Screening crystals that contain nitrogen by elastic constant C44

There are 10 crystals that contain nitrogen to choose from. We want one whose elastic constant C44 is 33.7 GPa, to within 5.0 GPa. The elastic constant C44 is calculated for each candidate in turn, with MACE at the MACE-MPA-0 level. Earlier calculations give the formation energy of each candidate. The table below lists them.

```
candidate          formation energy (eV/atom)
HfNb2CN2 (P-3m1)                       −1.139
YSc2In2N5 (R3m)                        −0.985
TaNb4C2N3 (P-6m2)                      −0.689
Ti2NbN3 (I4/mmm)                       −1.508
ZrHfCN (P4/mmm)                        −1.443
ZrTaNb2N4 (R-3m)                       −1.146
Al5Ga2BN8 (P3m1)                       −1.058
Mn2N (P-31m)                           −0.366
Ga5AsP3N (R3m)                         −0.294
AlGaPN (R3m)                           −0.458
```

The choice is guided by earlier results for crystals that contain nitrogen. They show that a higher formation energy mostly comes with a lower elastic constant C44.

The search begins with TaNb4C2N3, which gives 82.6 GPa.

This is too high. So we pick a crystal with a higher formation energy: Ga5AsP3N, at −0.294 eV/atom. It gives 34.4 GPa.

This crystal matches the target within the tolerance. The search is done.